Searching crystals of three elements for a target maximum zone-centre phonon frequency without LO shift

The aim is to find a crystal among 11 crystals of three elements whose maximum zone-centre phonon frequency without LO shift is 269.81 cm⁻¹, accurate to 10.00 cm⁻¹. Candidates are run one at a time with SevenNet-0 in SevenNet.

The table below gives the mean atomic mass of each candidate, which is already known.

```
candidate,structure,mean atomic mass (u)
ScTi6Sn6,P6/mmm,80.34
Li6Hf2Se7,C2/c,63.43
VW2N3,P-6m2,76.77
Si6GeSn,P-42m,44.98
InNi3Sn3,Cm,92.43
ZnCdF4,I4_1/amd,42.30
Nb4CN3,Pmmm,53.21
Sc2TeSe2,I-4m2,75.09
MnFe2Pt,P3m1,90.43
Al2In3As5,Cm,77.30
MnWSn,P6_3/mmc,119.16
```

Previous results for crystals of three elements point to a trend: a higher mean atomic mass mostly comes with a lower maximum zone-centre phonon frequency without LO shift. The search follows this trend. A first calculation, for Nb4CN3, yields a maximum zone-centre phonon frequency without LO shift of 589.70 cm⁻¹. This is above the target, so we move to a crystal with a higher mean atomic mass, namely MnWSn (119.16 u), which gives 240.69 cm⁻¹. Too low, then, so we look for a lower mean atomic mass and pick MnFe2Pt (90.43 u). The result is 274.29 cm⁻¹. This is the crystal we were looking for, so the search ends here.